The question was which of 10 crystals that contain copper has a minimum direct gap of 2.6 eV, within 0.1 eV. I calculated the minimum direct gap one candidate at a time with HSE06 in VASP 6.6.1. Before these calculations, I relaxed the structures with r2SCAN. For guidance I had the mean atomic mass of all candidates already, as in this table.

| candidate | mean atomic mass (u) |
|---|---|
| AlCuSeS (P-4) | 50 |
| LaCuS2 (R-3m) | 67 |
| CuAgS (Cmcm) | 68 |
| CuBSeS (P-4) | 46 |
| CuSbS2 (Pnma) | 62 |
| Ga2CuSbS2 (I-4m2) | 65 |
| ZnCuAgGeS4 (I-4) | 55 |
| InCuSeS (P-4) | 72 |
| NaCuSe (P4/nmm) | 55 |
| Cu2HgSiTe3Se (Cm) | 102 |

To choose, I relied on what earlier results show for crystals that contain copper: where the mean atomic mass is higher, the minimum direct gap is mostly smaller.

1. The first candidate was NaCuSe, and its minimum direct gap came out as 1.3 eV.
2. That is too low, so the next candidate needed a lower mean atomic mass: CuBSeS, with 46 u. It gave 2.6 eV.

That puts it within the tolerance, so I stopped the search with this crystal.